I want to find the pressure at which LuNbO4 (P-4m2) has a volume per atom of 10.882 Å³, to within 0.050 Å³. The runs use r2SCAN in VASP 6.6.1. The setup allows runs at 0, 5, 10 and 20 GPa, with no settings in between or beyond these.

The first run, at 0 GPa, gives 11.172 Å³. The value so far is too high. Since pressure lowers the volume per atom, the next run moves to 10 GPa, which gives 10.662 Å³. Linearly, the last two runs point to about 5.7 GPa. The run at 5 GPa, as close as the settings allow, gives 10.903 Å³. That is close enough to the target of 10.882 Å³, and the search stops after three runs.